This search uses BLYP in VASP 6.6.1 to find out at which share of Si replaced by Ge the density of states near the Fermi level of WSi2 (I4/mmm) comes to 0.253 states/eV per atom, within 0.007 states/eV per atom. The structures used here had been relaxed beforehand with a different method, r2SCAN. Runs can be done only at 0, 12.5, 62.5, 87.5 and 100 %, and at no other settings.

Run one is at 12.5 % and comes out at 0.144 states/eV per atom. Since the result is below the target and one run cannot show the way, the next run is at 62.5 %. It comes out at 0.217 states/eV per atom. Drawing a straight line through the last two results puts the target near 87 %. We run the nearest available setting, 87.5 %, and get 0.255 states/eV per atom. So the answer is 87.5 %, with a result of 0.255 states/eV per atom. It took three runs to get there.